From 9 crystals of space group P6_3/mmc, a crystal is to be identified whose mean nearest-neighbour distance is 2.863 Å, within 0.040 Å. The mean nearest-neighbour distance is obtained one candidate at a time from r2SCAN calculations in the unnamed code.

Already known for all candidates is the mean atomic mass, listed in the table below.

```
candidate	mean atomic mass (u)
LiYO2	32.0
Sc2BiP	82.5
Ca2Sn	66.3
Ti2RuC	52.2
HfCu3	92.3
Al3Co	35.0
GaInS3	56.1
Cs2S	99.3
Mg2Ag	52.2
```

Since earlier results for crystals of space group P6_3/mmc show that a higher mean atomic mass mostly accompanies a larger mean nearest-neighbour distance, this relation serves as a guide in choosing among the candidates.

1. The search begins with Ca2Sn. Its mean nearest-neighbour distance is calculated to be 3.264 Å.
2. Since the value is too high, a candidate with a lower mean atomic mass is chosen, namely Mg2Ag (52.2 u). The calculation gives 2.857 Å.

This crystal is therefore the one sought, and the search ends.